We sought the biaxial strain in the (11-20) plane at which GaN (wurtzite) had a band gap of 1.70 eV, within 0.03 eV, and answered the question with LDA in Quantum ESPRESSO. No settings other than 0, +1.2, +2.4 and +3.6 % could be used for the runs.

The value obtained in the first run, at +3.6 %, was 1.46 eV.

The opening run sat at the limit of the available settings and fell short of the target. With every remaining setting lying on one side, +2.4 % followed and gave 1.69 eV. It fell within the tolerance, so the search stopped at this point.